How I picked one of the crystals of two elements for its minimum direct gap

Here the goal is a minimum direct gap of 1.30 eV, to within 0.20 eV, among 12 crystals of two elements. I did the calculations one by one with HSE06@PBE in GPAW 26.7.0. I took the crystal structures from an earlier relaxation with PBE+D3(BJ) and did not relax them again.

I started from the mean atomic mass, which is known for all candidates:

| candidate | mean atomic mass (u) |
|---|---|
| SnO (Pmn2_1) | 67.4 |
| AgI (P6_3mc) | 117.4 |
| Nb2O5 (Pmmn) | 38.0 |
| Sb2Se3 (Pnma) | 96.1 |
| SF4 (P2_12_12_1) | 21.6 |
| CdI2 (R-3m) | 122.1 |
| PbO (Pmn2_1) | 111.6 |
| In2Se3 (Pnma) | 93.3 |
| PtS2 (P6_3mc) | 86.4 |
| BiCl3 (P-31m) | 78.8 |
| BiCl3 (P-3) | 78.8 |
| H2O (Cmc2_1) | 6.0 |

Earlier results for crystals of two elements suggest that the minimum direct gap is mostly smaller when the mean atomic mass is higher. That guided my choice.

I began with SnO. Its minimum direct gap comes out at 2.58 eV. Since the value is too high, the next choice is In2Se3, whose mean atomic mass is higher at 93.3 u. The result is 1.59 eV. The straight line through the last two points hits the target around a mean atomic mass of 100.9 u. Sb2Se3 is closest among the rest, with 96.1 u, and gives 1.24 eV. So Sb2Se3, at 1.24 eV, meets the target of 1.30 eV after three runs.